I ask at which volume per atom the pressure of Fe (fcc) reaches -11 GPa, within 2 GPa, and answer this with RPBE calculations in VASP 6.6.1. The settings available to me were 9.658, 10.078, 10.917, 11.337 and 11.757 Å³, and I have no results in between.

I start at 10.078 Å³ and obtain 11 GPa.

At this point my result was too high. It is known that a smaller volume means a higher pressure, so the next setting I chose was 11.337 Å³, and it yielded -17 GPa.

Drawing a straight line through the two most recent results, I place the target at about 11.07 Å³. The calculation at 10.917 Å³, the closest setting available, yields -10 GPa.

This is close enough to -11 GPa to meet the tolerance, and I stopped there.